## Setting the biaxial strain in the (001) plane for a given minimum direct gap of Ge2SnO6 (C2)

Sought is the biaxial strain in the (001) plane at which Ge2SnO6 (C2) has a minimum direct gap of 4.526 eV (within 0.004 eV). Calculations with HSE06@PBE in GPAW are used for this. Prior to these calculations, the structures were relaxed with r2SCAN. Only the settings -2.4, -1.2, 0, +1.2 and +2.4 % can be used for the runs.

At 0 %, a value of 4.552 eV is found in the first run. This is too high, and with one run it is not yet known which way to go. A second run is made at -1.2 %, giving 4.528 eV. With 4.528 eV at -1.2 %, the target is reached. The search took two runs.